This part concerns GaAlN2 (P4/mmm). Using PBEsol calculations in the unnamed code, I search for the strain along [110] under uniaxial stress at which its static permittivity is 30.9, give or take 0.1. For this question I am limited to the settings -0.5, 0, +0.5 and +1 %, and I cannot place runs between them.

At 0 % I get 30.4. That is too low, but from one run I cannot yet say which way the setting should change. A second run at +0.5 % gives 30.9. With that, the target of 30.9 is met within the tolerance, after two runs in total.